We searched 12 crystals of 5 elements for a density of 8.55 g/cm³ (within 0.30 g/cm³). The density of each candidate was computed in turn with PBE in SIESTA.

We start from the mean atomic mass, known in advance for all candidates:

```
candidate      structure  mean atomic mass (u)
Sn2Pb2Te2SeS          Pm                   127
Hf2Ta2NbCN4           Cm                    88
Ba4TiRuSn2O12     I4/mmm                    56
Ag2As2TeSe2S3         Cm                    75
Al4Ga2InAs6P          Cm                    60
Hf2TaNb2CN4           Cm                    79
MgZn2HgSe2S2          P1                    72
BaNaGaIn2P4        P-42m                    65
K2Zr2Au2PN3         Fmm2                    73
BaCaLiMgZn2           Pm                    57
Hf4ZnAlGa5Ag         P-1                   105
Ta2Nb2WMoP6         Amm2                    84
```

We are guided by earlier results for crystals of 5 elements, in which a higher mean atomic mass mostly came with a higher density.

The search starts with Ag2As2TeSe2S3, which gives 4.36 g/cm³. The result falls short of the target, which points to a higher mean atomic mass. We therefore take Hf2Ta2NbCN4 (88 u) and obtain 12.77 g/cm³. Following a straight line through the previous two results, the target lies at a mean atomic mass of about 81 u. We therefore take Hf2TaNb2CN4, whose mean atomic mass of 79 u is closest among the rest, and obtain 11.48 g/cm³. Our results, together with the rule that guided the search, narrow the mean atomic mass of the wanted crystal to a window from 75 u to 79 u. No untried candidate lies in that window, so the search ends here after three runs. The closest result was 11.48 g/cm³ for Hf2TaNb2CN4.